The task is set for Ba2SrHf3O9 (P4/mmm). At which pressure does its lattice parameter a come to 4.117 Å, within 0.002 Å? Calculations with r2SCAN in VASP are used to answer this. Only the settings 0, 1.5, 3, 4.5 and 6 GPa are available for runs.

The starting point is 0 GPa. There, 4.144 Å is found. 3 GPa is chosen next. The reason is that the current value is too high and pressure usually shortens the lattice parameters. The run at 3 GPa gives 4.122 Å. The target is approached but not reached. A run further on, at 4.5 GPa, gives 4.111 Å. The target of 4.117 Å is bracketed by 3 GPa and 4.5 GPa. These settings are neighbours, so nothing lies between them. Neither result is within the tolerance. 3 GPa gives the closest value, 4.122 Å. The estimate from a straight line between the two is about 3.7 GPa.